Sought: the biaxial strain in the (001) plane at which SnO2 (rutile) has a minimum direct gap of 0.72 eV, within 0.01 eV. Calculated with PBE+D3(BJ) in VASP 6.6.1. Runs are possible only at the following settings: -1.6, -0.8, 0, +0.8 and +1.6 %.

A first run at 0 % yields 0.79 eV.
The result lies above the target, and a single run gives no direction. The run at −1.6 % gives 0.93 eV.
By a straight line through the last two runs, the target lies near +0.80 %. At +0.8 %, the nearest available setting, the result is 0.72 eV.
This is within the tolerance. The search is complete after three runs.